# Steering the mean nearest-neighbour distance of WMoTe3Se (P3m1) with the biaxial strain in the (0001) plane

The mean nearest-neighbour distance of WMoTe3Se (P3m1) should come to 2.696 Å, within 0.001 Å. The question is which biaxial strain in the (0001) plane achieves this, and rev-vdW-DF2 calculations in Quantum ESPRESSO 7.5 settle it. The calculations could be run only at -1.2, 0, +1.2 and +2.4 %.

We start at 0 %. The result is 2.680 Å. The result is too low. Basic physics says that stretching a crystal usually moves its atoms apart. This makes +1.2 % the sensible next setting. It returns 2.687 Å. A straight line through the last two runs reaches the target at about +2.7 %. The nearest available setting is +2.4 %, which gives 2.696 Å. This result is close enough to the target of 2.696 Å. The search is over after three runs.